Searching crystals that contain magnesium for a given band gap

The question is which of 11 crystals that contain magnesium has a band gap of 2.73 eV, within 0.30 eV. The band gap is calculated with WC in Quantum ESPRESSO, for one candidate at a time. The structures used here come from an earlier relaxation with r2SCAN.

The mean atomic mass is already known for all candidates. It is given in the table below.

| candidate | structure | mean atomic mass (u) |
|---|---|---|
| K2CaMgF6 | Fm-3m | 25.7 |
| MgTa2O6 | C2/m | 53.6 |
| LaMgScO4 | I4mm | 38.9 |
| KMgF3 | cubic perovskite | 24.1 |
| MgCdSi2As4 | I-4 | 61.6 |
| MgGeO3 | Cmcm | 29.0 |
| Mg2Ge2Te3Se3 | Cm | 81.4 |
| LiMgPdSn | F-43m | 64.1 |
| Mg2Cd2HgSe5 | C2 | 86.9 |
| Mg2InPd | F-43m | 67.5 |
| Mg2TaN3 | C2/m | 45.3 |

For crystals that contain magnesium, a higher mean atomic mass mostly goes with a smaller band gap. The search uses this as a guide.

The first calculation is for Mg2Cd2HgSe5. Its band gap is 0.85 eV. Since this is too low, Mg2InPd is chosen next. Its mean atomic mass, 67.5 u, is lower. It gives 0.00 eV. For Mg2InPd, the value moved away from the target, against the rule. The mean atomic mass alone does not decide the result. The search continues. A lower mean atomic mass should bring the value up, so Mg2TaN3 is chosen, with 45.3 u. Its result is 1.12 eV. This is too low. So the next candidate should have a lower mean atomic mass. It is MgGeO3, with a mean atomic mass of 29.0 u. It gives 2.87 eV. This crystal fits. Four runs were made in all.